Tuning the lattice parameter c of ZrAl3 (I4/mmm) by share of Zr replaced by Hf

At what share of Zr replaced by Hf does the lattice parameter c of ZrAl3 (I4/mmm) reach 17.2472 Å, within 0.0070 Å? Calculations with PBE in SIESTA were used to find out. Calculations are available only at the following settings: 0, 25, 50, 75 and 100 %.

A first calculation at 75 % yields 17.2089 Å.

Too low so far, and one point is not enough to choose a direction. The second run, at 50 %, gives 17.2444 Å.

The search is finished: the result lies within the tolerance, reached in two runs.